**Effect of biaxial strain in its plane on the maximum atomic spin moment of V2SeS3 (single layer)**

This section determines the biaxial strain in its plane at which V2SeS3 (single layer) has a maximum atomic spin moment of 0.748 μB, within 0.006 μB, using PBEsol in VASP 6.6.1. Only the following settings are available for the runs: 0, +1, +2 and +4 %.

At 0 %, the first run gives 0.698 μB. Because the opening run already used the outermost setting and came out too low, the search could move in one direction only. The next run used +2 %, with the result 0.778 μB.

According to a straight line through the last two runs, about +1.2 % should meet the target. The run at +1 %, the closest setting, gives 0.746 μB. That is close enough to 0.748 μB, so the search stops after three runs.